Using r2SCAN in VASP, we search for the share of Zr replaced by Ta that gives Zr6NiGe2 (P-62m) a volume per atom of 17.3 Å³, within 0.2 Å³. At settings other than 0, 33.3, 50, 83.3 and 100 %, no runs could be done.

At 83.3 %, the first calculation gives 16.9 Å³. This is too low, and one run does not show which way to go, so a second run is made at 33.3 %. It gives 18.5 Å³. Between 33.3 % and 83.3 % the result passes the target, and a run at 50 % within this range gives 17.9 Å³. The neighbouring settings 50 % and 83.3 % gave results on either side of 17.3 Å³, but neither came within the tolerance. The closer of the two was 83.3 %, with 16.9 Å³. A straight line between the two results reaches 17.3 Å³ at about 70 %.

The complete set of runs, in the order in which they were made, is shown in the table below.

| share replaced (%) | volume per atom (Å³) |
|---|---|
| 83.3 | 16.9 |
| 33.3 | 18.5 |
| 50 | 17.9 |